InN (zinc blende): thickness of a film with (110) faces required for a specified minimum direct gap

For InN (zinc blende), the thickness of a film with (110) faces is varied until the minimum direct gap reaches 0.25 eV within 0.03 eV. All runs use PBE in Quantum ESPRESSO 7.5. The set of permitted settings is limited to 5.4, 8.9, 12.5 and 16.1 Å.

The initial run is made at 5.4 Å and gives 0.76 eV. With the first run at an end of the range and its value too high, only one direction is left to explore. The workflow continues with 8.9 Å: 0.48 eV. The last step went the right way but not far enough. The next run goes further, to 12.5 Å, and gives 0.32 eV. The direction was right, the step too small. Continuing to 16.1 Å gives 0.25 eV. That lies within the tolerance, which ends the search.